### Which pressure gives the target lattice parameter b in Te3O4 (Pmmm)

At which pressure does the lattice parameter b of Te3O4 (Pmmm) reach 6.35 Å, to within 0.02 Å? Calculations with PBE+D3 in CP2K 2026.2 answer this. The available settings are 0, 2, 4, 6 and 8 GPa, and no others.

A first run is made at 0 GPa. It gives 6.50 Å. 4 GPa is tried next because the value so far is too high and pressure usually shortens the lattice parameters. The result is 6.22 Å. A straight line through the two latest points meets the target at roughly 2.1 GPa. Next is 2 GPa, the nearest available, giving 6.34 Å. This is close enough, and the search ends.